# The strain along [010] under uniaxial stress needed for a given volume per atom of Sn2SeS3 (Pmc2_1)

Here I looked for the strain along [010] under uniaxial stress that gives Sn2SeS3 (Pmc2_1) a volume per atom of 23.57 Å³, allowing a deviation of 0.02 Å³. All runs used PBE+D3(BJ) in VASP. Since the calculations can only be done at -1.2, 0, +1.2 and +2.4 %, the question really comes down to which of these settings gets closest.

Starting at 0 %, the value is 23.44 Å³.

The current result is too low, and stretching a crystal usually gives it more volume. Putting those two together, the next setting to try was +1.2 %. It gave 23.57 Å³. This result is within the tolerance, which ends the search.